### The effective electron mass of crystals that contain magnesium: looking for a match

The task is to find, among 11 crystals that contain magnesium, a crystal with an effective electron mass of 0.186 mₑ give or take 0.008 mₑ. We work through the candidates one by one, using HISS in the unnamed plane-wave code. Earlier calculations give us a starting point: the band gap of each candidate, shown in the table below.

| candidate | band gap (eV) |
|---|---|
| MgGaInSe4 (R3m) | 0.827 |
| Mg2AlAgSe4 (I-42m) | 3.350 |
| MgHg4Se5 (I-4m2) | 0.748 |
| MgAg2SiSe4 (I-42m) | 2.275 |
| MgAg2SnTe3S (Cc) | 1.231 |
| MgCuAgSiSe4 (I-4) | 2.404 |
| MgBeSi2As4 (I-4) | 2.059 |
| MgBePb2As4 (I-4) | 0.701 |
| MgZnS2 (P3m1) | 4.227 |
| MgHg4S5 (I-4m2) | 1.373 |
| MgS (wurtzite) | 5.133 |

For crystals that contain magnesium, earlier results point to a simple trend: the band gap and the effective electron mass tend to rise together, so a larger band gap mostly means a larger effective electron mass. That trend guides our choice. First up is MgZnS2. Its effective electron mass is 0.233 mₑ. We are too high, which points to a crystal with a smaller band gap. With 3.350 eV, Mg2AlAgSe4 fits, and it gives 0.199 mₑ. The value lies above the target, so we turn to MgCuAgSiSe4, whose band gap of 2.404 eV is smaller. It comes out at 0.190 mₑ. This is the crystal that meets the target, found after three runs.